### Tuning the volume per atom of BN (zinc blende) by share of B replaced by Al

This entry determines the share of B replaced by Al at which the volume per atom of BN (zinc blende) reaches 9.136 Å³, within 0.200 Å³, using PET-MAD-S 1.6 calculations in UPET. Of all possible settings, only 0, 25, 50, 75 and 100 % are covered by calculations.

The first run, at 25 %, gives 6.969 Å³. The result falls short of the target. To find the direction, a second run follows at 50 % and yields 8.034 Å³. Drawing a straight line through the two latest results puts the target near 76 %. At 75 %, the nearest setting, the result is 9.184 Å³. That result meets the target of 9.136 Å³ within the tolerance, so no further runs are needed.